## Finding the pressure that gives Al2GaInN4 (P4/mmm) a target band gap

This workflow searches for the pressure that brings the band gap of Al2GaInN4 (P4/mmm) to 1.07 eV (tolerance 0.01 eV). Each run is an AM05 calculation in Quantum ESPRESSO 7.5. These calculations start from structures that had already been relaxed with PBEsol. The workflow supports runs at the following settings only: 0, 2, 4 and 8 GPa.

At 0 GPa, the initial run yields 1.02 eV.

With the first run at the limit of the range giving too low a value, the remaining settings all lie on one side of it. Of these, 4 GPa is taken next. The result is 1.11 eV.

A linear estimate from the last two results puts the target at roughly 2.2 GPa, so the next run is at 2 GPa. It gives 1.06 eV.

This lies within the tolerance, so the search ends.